Which of 13 crystals that contain arsenic reaches a volume per atom of 28.04 Å³, to within 0.40 Å³? Candidates are calculated in turn with PBE+D3 in CP2K.

The mean atomic mass of each candidate is already known and listed below.

```
candidate    structure  mean atomic mass (u)
Ga3AsP2           Imm2                  57.7
AlB5As6           Amm2                  44.2
Ga3As2N          I-4m2                  62.2
AlInAsN           Pmm2                  57.7
Al3AsP2             Cm                  36.3
GaIn2AsP2         Imm2                  72.7
Al3Ga2Sb4As       Imm2                  78.2
Ga4SbAs3         P-43m                  78.2
BaAs2           P6/mmm                  95.7
La5AsN4           C2/m                  82.5
BAsO4              I-4                  25.0
Al2SbAs2P           Cm                  59.4
Hg3As2           Pn-3m                 150.3
```

Earlier results show a trend among crystals that contain arsenic: the mean atomic mass and the volume per atom mostly rise together, so a higher mean atomic mass points to a larger volume per atom. The candidates are chosen accordingly.

GaIn2AsP2 comes first and gives 25.18 Å³. With the result below the target, the search moves to a higher mean atomic mass and takes BaAs2 (95.7 u), which gives 28.29 Å³. This is the crystal sought, and the search ends.